For InAlSb2 (P-4m2), the minimum direct gap should reach 0.352 eV, within 0.010 eV. The task is to find the biaxial strain in the (110) plane at which this happens. Each run is a PBEsol calculation in VASP 6.6.1. The set of possible settings is -1, 0, +1 and +2 %, and no others can be run.

A first run is made at 0 %. It gives 0.487 eV.

The first result is too high. It is not yet clear which way to go. To find out, a run at +2 % follows. It gives 0.234 eV.

A straight line through the last two runs reaches the target at about +1.1 %. The nearest available setting is +1 %. It gives 0.359 eV.

This result is within the tolerance of the target. The search ends here.